Reaching a target mean nearest-neighbour distance in In4CdAs4S (R3m) by varying the biaxial strain in the (10-10) plane

Which biaxial strain in the (10-10) plane gives In4CdAs4S (R3m) a mean nearest-neighbour distance of 2.601 Å, within 0.001 Å? We find out by calculation with PBEsol in VASP. Only the settings 0, +0.5, +1 and +1.5 % are open to us.

The search starts at 0 %, which gives 2.593 Å. At this point the value is too low. A known fact helps here: stretching a crystal usually moves its atoms apart. It points the search toward +0.5 %. The value for +0.5 % is 2.597 Å. Draw a straight line through the last two results. It meets the target near +1.00 %. We run the nearest setting, +1 %, and get 2.601 Å. This falls within the tolerance. No further runs are needed.

Here is the full list of runs, in the order in which they were made.

| strain (%) | mean nearest-neighbour distance (Å) |
|---|---|
| 0 | 2.593 |
| 0.5 | 2.597 |
| 1 | 2.601 |